There are 12 lead-doped crystals to choose from. The aim is a substitution energy of 2.5 eV, within 0.2 eV. Candidates are calculated one after the other with PET-OMat-S in UPET 0.3.1. For each candidate, earlier calculations provide the distance to the site's neighbours. The table collects these values.

```
candidate   crystal structure                                                              defect  mean distance to neighbours (Å)
Na3Sb                P6_3/mmc                                          Pb-doped, cell of 24 atoms                             3.45
SmCu4Ag                 F-43m                                          Pb-doped, cell of 24 atoms                             3.08
AlGaSbAs                 Pmm2                                          Pb-doped, cell of 32 atoms                             2.86
Ga2SbP                   P3m1                                          Pb-doped, cell of 36 atoms                             2.83
ScAl5N6                    R3                                          Pb-doped, cell of 48 atoms                             2.18
Cd2Sn2Sb3P                 C2                                          Pb-doped, cell of 32 atoms                             2.88
InGaZnO4                  R3m                                          Pb-doped, cell of 28 atoms                             2.19
AlIn2Sb2As               P3m1  Pb-doped, +2% biaxial strain in the (0001) plane, cell of 24 atoms                             2.89
CsAl3                   I-4m2                                          Pb-doped, cell of 24 atoms                             2.85
Li2MgBi                P4/mmm                                          Pb-doped, cell of 32 atoms                             3.10
LiAlS2                    R3m                                          Pb-doped, cell of 28 atoms                             2.82
Hf3Ru3As2P                P-6                                          Pb-doped, cell of 27 atoms                             2.78
```

Among lead-doped crystals, a larger distance to the site's neighbours mostly goes with a lower substitution energy. Earlier results show this. We use it to choose the next candidate.

Pb-doped CsAl3 is the first candidate. It gives a substitution energy of -0.1 eV. The value is too low. We therefore choose a crystal with a smaller distance to the site's neighbours. That crystal is Pb-doped ScAl5N6, with 2.18 Å. It gives 5.8 eV. The value lies above the target. So the next candidate should have a larger distance to the site's neighbours. We take Pb-doped Ga2SbP, whose distance to the site's neighbours is 2.83 Å. The result is 1.1 eV. A linear estimate from the last two results points to a distance to the site's neighbours of about 2.64 Å. The closest remaining candidate is Pb-doped Hf3Ru3As2P, with 2.78 Å. Its result is 2.5 eV. This is within the tolerance of the target. This crystal is the one we were looking for.